For Si7C (Amm2), the biaxial strain in the (100) plane is varied until the mean nearest-neighbour distance reaches 2.205 Å, within 0.002 Å. Each value comes from MEAM in LAMMPS. Runs are restricted to -1.2, 0, +1.2 and +2.4 %, and no other settings can be requested.

Starting at +1.2 %, the result is 2.190 Å.

The value so far is too low. Since stretching a crystal usually moves its atoms apart, the next setting is +2.4 %, which gives 2.205 Å. This is within the tolerance, so the search ends.